Which of the crystals that contain bromine has the wanted band gap

We look for a crystal with a band gap of 2.662 eV, allowing 0.200 eV, among 9 crystals that contain bromine. One candidate at a time is calculated with PBE in Quantum ESPRESSO.

For each candidate, the formation energy is already known from previous calculations:

| candidate | structure | formation energy (eV/atom) |
|---|---|---|
| Tl3I2Br | P-6m2 | -0.819 |
| In3I2Br | P-6m2 | -0.616 |
| NbBrN | Cmmm | -0.594 |
| CoHgAsBr | P3m1 | -0.069 |
| MgPb2Br6 | P-3m1 | -1.080 |
| KNa2SbBr6 | P4/m | -1.175 |
| Zn2BrN | Pnma | -0.423 |
| Cs2BrF | P4/mmm | -2.148 |
| SrCaBr4 | R-3m | -2.150 |

For crystals that contain bromine, previous results suggest a simple guide: where the formation energy is higher, the band gap is mostly smaller. The candidates are picked with this in mind. First calculated is Zn2BrN, and the result is 1.980 eV. Since the result lies below the target, we turn to a crystal with a lower formation energy. This is Tl3I2Br, at -0.819 eV/atom, and it gives 1.996 eV. That is too low, so the next candidate has a lower formation energy: MgPb2Br6, with -1.080 eV/atom. It gives 2.680 eV. This crystal is the one that was looked for, so the search ends here.